The workflow calculates the minimum direct gap of 12 crystals of two elements, one at a time. It stops when a result lies within 0.200 eV of 5.607 eV. The calculations use PBE+D2 in Quantum ESPRESSO 7.5.

The search uses the known mean atomic mass of each candidate, given below.

| candidate | structure | mean atomic mass (u) |
|---|---|---|
| Rb2S | antifluorite | 67.7 |
| TiO2 | P3_221 | 26.6 |
| SrCl2 | fluorite | 52.8 |
| CdS | rock salt | 72.2 |
| SiO2 | P6_222 | 20.0 |
| Li2Se | antifluorite | 31.0 |
| CuI | zinc blende | 95.2 |
| BP | zinc blende | 20.9 |
| NiO2 | P-3m1 | 30.2 |
| AlAs | wurtzite | 51.0 |
| SiO2 | fluorite | 20.0 |
| AlN | rock salt | 20.5 |

Among crystals of two elements, a higher mean atomic mass mostly goes with a smaller minimum direct gap. The search uses this to choose the next candidate.

The first candidate is AlAs. Its minimum direct gap comes out as 1.801 eV. The target is higher than this result. The next choice is SiO2 (P6_222), whose mean atomic mass is lower, at 20.0 u. It gives 5.821 eV. A linear estimate from the last two results points to a mean atomic mass of about 21.7 u. The closest remaining candidate is BP, with 20.9 u. Its result is 3.432 eV. Since the value is too low, the next crystal needs a lower mean atomic mass. AlN has a mean atomic mass of 20.5 u. Its calculated value is 5.634 eV. This crystal meets the tolerance. The search among candidates is complete.